**Screening crystals that contain lithium by Fermi velocity**

We have 12 crystals that contain lithium and want the one whose Fermi velocity is 5.08 ×10⁵ m/s, give or take 0.30 ×10⁵ m/s. Using PBE in the unnamed plane-wave code, we compute the Fermi velocity candidate by candidate.

The table lists the mean nearest-neighbour distance of each candidate, as known from earlier calculations.

```
candidate   structure  mean nearest-neighbour distance (Å)
LiInTeO          Pmm2                                 2.32
LiBi           P4/mmm                                 3.18
LiZn2Ru       Heusler                                 2.61
LiAg             P3m1                                 2.77
LiAl2Co       Heusler                                 2.54
LiZnPt2        P4/mmm                                 2.60
LiAl3      Cu3Au type                                 2.85
Li3In      Cu3Au type                                 3.00
Li2TiAl       Heusler                                 2.68
Li2InPt         F-43m                                 2.76
Li2PtSb         F-43m                                 2.75
LiMg        CsCl type                                 2.97
```

We can use a trend from earlier results. For crystals that contain lithium, the Fermi velocity is mostly higher where the mean nearest-neighbour distance is larger. Our first calculation, for LiAg, gives 9.59 ×10⁵ m/s. Since the result is above the target, we pick LiInTeO, with a smaller mean nearest-neighbour distance of 2.32 Å. Result: 4.49 ×10⁵ m/s. The value is too low. Going to a larger mean nearest-neighbour distance, the next candidate is LiAl2Co at 2.54 Å, giving 5.18 ×10⁵ m/s. That is within the tolerance, so the search is over.